### Selecting from crystals of space group Pm by minimum direct gap

The question is which of 12 crystals of space group Pm has a minimum direct gap of 0.47 eV, within 0.09 eV. The minimum direct gap is calculated for one candidate at a time with PBEsol in VASP.

Values of the mean nearest-neighbour distance from earlier calculations are available for all candidates and are collected below.

```
candidate    mean nearest-neighbour distance (Å)
Al4Ga2As3P3                               2.3857
Zr2SiGeO8                                 1.9026
YAlN2                                     2.0962
ZnCd3S4                                   2.4340
BaZr2PbO6                                 2.1620
Cd4Te3Se                                  2.7260
Si2Sn                                     2.4360
Hf2TiPb3O9                                2.0542
Rb2Y2S3O                                  2.6559
HfTi2Pb3O9                                2.0274
MgHgSe2                                   2.5922
Al3In2B3N8                                1.7269
```

In earlier results for crystals of space group Pm, the mean nearest-neighbour distances and minimum direct gaps mostly move in opposite directions: a larger mean nearest-neighbour distance goes with a smaller minimum direct gap. The search draws on this. Beginning with Hf2TiPb3O9, the calculation yields a minimum direct gap of 2.69 eV. This is above the target, so a crystal with a larger mean nearest-neighbour distance is taken next. The choice is Cd4Te3Se, whose mean nearest-neighbour distance is 2.7260 Å, and it gives 0.42 eV. This lies within the tolerance, and the crystal is accordingly the one being looked for.